### Screening crystals of three elements for a chosen value of elastic constant C13

This entry records a search among 11 crystals of three elements for an elastic constant C13 of 68 GPa, within 5 GPa. I run RPBE in SIESTA for one candidate at a time.

I list the volume per atom of each candidate here, as known from earlier calculations.

| candidate | structure | volume per atom (Å³) |
|---|---|---|
| CdPb2S3 | P-3m1 | 26.0 |
| HfNbC2 | P4/mmm | 12.1 |
| HfMoN2 | P-3m1 | 11.2 |
| Li3GaIn | R3m | 18.1 |
| TiMoN2 | P-3m1 | 10.1 |
| B2PN | P3m1 | 9.0 |
| Hf2SN2 | P6_3/mmc | 14.6 |
| Al4CoPt | I422 | 15.5 |
| Hg4TeS3 | P-4m2 | 29.2 |
| NaAuHg | P-6m2 | 22.8 |
| CdPb2Te3 | P-3m1 | 34.7 |

The choice is guided by earlier results for crystals of three elements, where a larger volume per atom has mostly come with a lower elastic constant C13. My first calculation is for CdPb2Te3. The result is 28 GPa. Too low, so I move to a smaller volume per atom and pick Hg4TeS3 (29.2 Å³). The result is 48 GPa. Drawing a straight line through the two most recent results, the target corresponds to a volume per atom of roughly 23.7 Å³. Of the candidates left, NaAuHg (22.8 Å³) is nearest, and its result is 25 GPa. The rule of thumb fails for NaAuHg: the result moved away from the target. Clearly the volume per atom is not all that matters. I keep searching. To bring the value up I go to a smaller volume per atom: Al4CoPt at 15.5 Å³ gives 68 GPa. The result is close enough to 68 GPa, which makes this the crystal I was after.